We search 8 crystals that contain cadmium for a formation energy of −0.294 eV/atom within 0.030 eV/atom, running PBEsol+D3 in SIESTA for one candidate after another.

Known values of mean nearest-neighbour distance from earlier calculations are collected here for all candidates.

```
candidate	structure	mean nearest-neighbour distance (Å)
CdHg2Te3	Cm	2.79
ZnCd3SeS3	R3m	2.39
Cd4Te3S	Pmm2	2.65
Li2CdSnS4	I-42m	2.39
Ca2MgCdI2N2	Cmm2	2.34
Cd6SeS5	P31m	2.51
Cd5Se2S3	R3m	2.54
CdHg2S3	Cm	2.51
```

In earlier results for crystals that contain cadmium, the formation energy is mostly higher where the mean nearest-neighbour distance is larger. The search relies on this within these crystals. For Cd5Se2S3, the first candidate, the calculated formation energy is −0.629 eV/atom. Too low. The next candidate, Cd4Te3S, has a larger mean nearest-neighbour distance of 2.65 Å and gives −0.356 eV/atom. Below the target, so the search turns to a larger mean nearest-neighbour distance. CdHg2Te3, at 2.79 Å, yields −0.141 eV/atom. Status: no hit. The results collected so far and the search rule narrow the mean nearest-neighbour distance of the wanted crystal to between 2.65 Å and 2.79 Å. None of the candidates not yet run lies inside this window. The closest value was −0.356 eV/atom, for Cd4Te3S.